The aim is to find the share of Ge replaced by Sn that brings the volume per atom of Mg2Ge (antifluorite) to 25.36 Å³, to within 0.20 Å³. Each run is a calculation with PET-OMAD-S in UPET. Calculations are available only at 0, 25, 50, 75 and 100 %.

The search begins at 75 %, which gives 24.51 Å³. The result lies below the target. Since one run cannot show the direction, a second one is made at 50 %. It yields 23.46 Å³. On a straight line through the last two runs, the target falls at roughly 95 %. The next run is therefore at 100 %, which gives 25.49 Å³. The result is within the tolerance, and with that the search is complete after three runs.

All the runs described above are collected in the following table, in the order they were carried out.

| share replaced (%) | volume per atom (Å³) |
|---|---|
| 75 | 24.51 |
| 50 | 23.46 |
| 100 | 25.49 |